Screening films with (010) faces by ionisation energy

The task is to find, among 13 films with (010) faces, a crystal whose ionisation energy is 4.68 eV within 0.10 eV. Each candidate is calculated in turn with PBEsol, using GPAW. The structures used here come from an earlier relaxation with r2SCAN. Before the search, the band gap of each candidate is known from previous calculations, as listed below.

```
candidate        crystal structure              film  band gap (eV)
TiO2(010)                     Pbca            13.8 Å           2.16
ZnHg2Te3(010)                 Imm2             6.9 Å           1.01
SiGe(010)                     Ama2  11.1 Å, H-capped           1.01
AlGaInP3(010)                   Cm             5.9 Å           0.60
CaH2(010)                     Pnma             8.9 Å           3.12
AlIn2Sb3(010)                 Imm2             6.8 Å           0.28
Al2Ga2AsP3(010)                 Cm             9.8 Å           0.94
Ga4Sb3As(010)                   Cm            10.6 Å           0.53
ZrHfTi2O8(010)                Imm2            10.1 Å           1.82
AlGa3As3P(010)                  Cm             7.9 Å           1.11
Si5Sn(010)                    Imm2  17.8 Å, H-capped           0.51
Si3Sn(010)                    Fmm2  19.3 Å, H-capped           0.34
Al3Ga2P5(010)                   Cm             3.9 Å           2.16
```

The choice of candidate rests on a trend from earlier results for films with (010) faces. Those with a larger band gap mostly show a higher ionisation energy.

Starting with TiO2(010), the ionisation energy comes out as 7.76 eV. Above the target: the next choice is AlIn2Sb3(010), with a smaller band gap of 0.28 eV, giving 4.64 eV. That meets the tolerance. The search ends here after two runs.